## Matching a set value of minimum direct gap in a screen of crystals of four elements

The question addressed was which of 13 crystals of four elements attains a minimum direct gap of 2.435 eV, within 0.100 eV. The minimum direct gap was calculated successively for single candidates, using PBE0@PBE with GPAW. Prior to these calculations, the structures were relaxed with rev-vdW-DF2.

For all candidates, the mean atomic mass was known beforehand. The values are given below.

```
candidate	structure	mean atomic mass (u)
Zn5Sn3TeSe7	Pm	85.2
WMoTe3S	Pmc2_1	115.8
GeBiSbSe4	Cm	102.8
CdSnI3Br	Cm	115.3
HgWTeO6	P-42_1m	67.6
GeSnBi4Te8	C2/m	146.3
AlBCO	P3m1	16.5
Ge3PbSe3S	Pm	86.8
PdPtSe2S2	P-1	87.3
W3MoSe7S	P3m1	102.7
W3MoTeSe7	P3m1	110.7
W3MoSe3S5	Pm	87.1
YAl3B2N6	Cm	23.0
```

In earlier results for crystals of four elements, candidates with a higher mean atomic mass mostly showed a smaller minimum direct gap. The search is directed accordingly. The calculations began with YAl3B2N6, whose minimum direct gap came out as 3.025 eV. The value exceeds the target. Accordingly, HgWTeO6, whose mean atomic mass is higher at 67.6 u, was calculated next and yielded 4.817 eV. For HgWTeO6, the deviation from the target increased, in contradiction to the rule of thumb. Factors other than the mean atomic mass must contribute, and further candidates were considered. Since the last result was too high, a candidate with a higher mean atomic mass was taken. For GeSnBi4Te8 (146.3 u), 1.182 eV was obtained. A linear estimate from the last two results indicated a mean atomic mass of about 119.2 u. The nearest remaining candidate, WMoTe3S (115.8 u), yielded 1.927 eV. A result below the target was obtained, so W3MoSe7S was selected, having a lower mean atomic mass of 102.7 u. The calculation gave 2.395 eV. This crystal is therefore the one that was sought, and the search is ended.